Search for the pressure that gives Ba2ZrTiO6 (P4/mmm) a target mean nearest-neighbour distance

The question is at which pressure the mean nearest-neighbour distance of Ba2ZrTiO6 (P4/mmm) reaches 2.15 Å, within 0.01 Å. Calculations with PBE in GPAW 26.7.0 answer it. Runs are possible only at the following settings: 0, 4, 8 and 16 GPa.

The first run is made at 0 GPa. It gives 2.20 Å. The last result was too high. It follows from physics that pressure usually brings the atoms closer together. The search accordingly proceeds to 4 GPa. The run gives 2.19 Å. By a straight line through the last two points, the target lies near 20.0 GPa. 16 GPa is the nearest setting available. It yields 2.14 Å. The condition is fulfilled. No further runs are needed.

All runs from this protocol are collected in the following table. They appear in the order of execution.

| pressure (GPa) | mean nearest-neighbour distance (Å) |
|---|---|
| 0 | 2.20 |
| 4 | 2.19 |
| 16 | 2.14 |